To find the biaxial strain in the (001) plane at which IrRu3 (Pmm2) attains a density of 13.849 g/cm³, within 0.040 g/cm³, we performed a series of PBE calculations with VASP. Since runs are possible only at 0, +1.5, +3 and +4.5 %, the answer is restricted to these values.

At +1.5 %, the initial run gives 14.459 g/cm³.

It is known that stretching a crystal usually lowers its density. As the current result was too high, this pointed to +4.5 % as the next setting, and the run there gave 13.869 g/cm³. This is close enough to the target of 13.849 g/cm³ to fall within the tolerance, which ended the search.